This entry searches for the biaxial strain in the (0001) plane at which Ga2SeS (P-6m2) has a minimum direct gap of 2.29 eV, within 0.05 eV. All runs use r2SCAN+rVV10 in VASP. Runs are available only at -3.6, -2.4, -1.2 and 0 %.

Run 1 at 0 % gives 1.64 eV.

Since the first value was too low and came from an end setting, the search can only move one way. It moves to -2.4 %, which gives 2.29 eV. That is close enough to 2.29 eV. Search done after two runs.